Which of 13 crystals that contain silicon has a density of 8.709 g/cm³, within 0.200 g/cm³? We calculate the density one candidate at a time with PBEsol in VASP. The mean atomic mass of each candidate is known beforehand and is shown below.

| candidate | structure | mean atomic mass (u) |
|---|---|---|
| Si3Sn | P1 | 50.7 |
| Co2Ni2RuSi10 | I4mm | 41.1 |
| SiS2 | C2 | 30.7 |
| Si3Ge5Sn4 | Cm | 76.9 |
| SiGeP2O | Cc | 35.7 |
| Zn3SiGe2C3S3 | P31m | 41.8 |
| ZrVSiGe | Pmm2 | 60.7 |
| NbW2Si5Ge | Cm | 74.8 |
| Pd3RuSi3Ge | R3 | 72.2 |
| Co2NiSi6 | Cmmm | 38.3 |
| CdSi2SnO6 | C2/c | 38.3 |
| CaMnSi | P4/nmm | 41.0 |
| LuYNi4Si4 | C2/m | 61.1 |

To pick the next candidate, it helps that in earlier results for crystals that contain silicon, those with a higher mean atomic mass mostly had a higher density.

We start with LuYNi4Si4, which gives a density of 7.077 g/cm³. That is too low, so a crystal with a higher mean atomic mass is next: NbW2Si5Ge, whose mean atomic mass is 74.8 u. It gives 8.902 g/cm³. This crystal meets the requirement, which finishes the search after two runs.